We determine the biaxial strain in the (0001) plane at which the minimum direct gap of WMo3Te7Se (P3m1) reaches 1.990 eV to within 0.020 eV, using PBE0@PBE calculations performed with GPAW. The geometries used here were obtained from an earlier relaxation with r2SCAN+rVV10. The available runs are restricted to settings of -1.5, -0.75, 0, +0.75 and +1.5 %.

A first calculation is made at 0 %, giving 1.933 eV.

The result falls short of the target. As the direction of the dependence is not yet known, a further run at −0.75 % is performed, yielding 2.022 eV. Although −0.75 % and 0 % are neighbouring settings whose results enclose the target of 1.990 eV, both remain outside the tolerance. The search therefore ends without a match. The closest result, 2.022 eV, belongs to −0.75 %, and interpolation suggests that the target would be reached at about −0.48 %.